The aim was to find which of 11 crystals of three elements had a volume per atom of 17.4 Å³, within 0.5 Å³. The volume per atom was calculated for one candidate at a time with PBEsol in the unnamed code. The table below gives the known mean atomic mass of each candidate.

```
candidate,structure,mean atomic mass (u)
LiAlO2,R3m,16.48
GeSiC2,Cm,31.18
Y3InN,Pm-3m,79.11
Ge3Sn3N8,Imm2,49.01
Na2CO3,P6_3/mmc,17.66
Al3AsN2,I-4m2,30.65
Ga4Sb3As,Cm,89.89
La3YN4,Pm-3m,70.21
Si3GeC4,P3m1,25.62
NbSi3O8,Cmmm,25.43
NiPd3Ge4,Cc,83.56
```

The choice of the next candidate was guided by earlier results for crystals of three elements: in these, a higher mean atomic mass was mostly found together with a larger volume per atom. GeSiC2 was taken as the first candidate. Its volume per atom was 11.1 Å³. The result was below the target, and the next candidate was chosen with a higher mean atomic mass. This was La3YN4 (70.21 u), which gave 17.2 Å³. The search ended here, since this crystal was the one being looked for.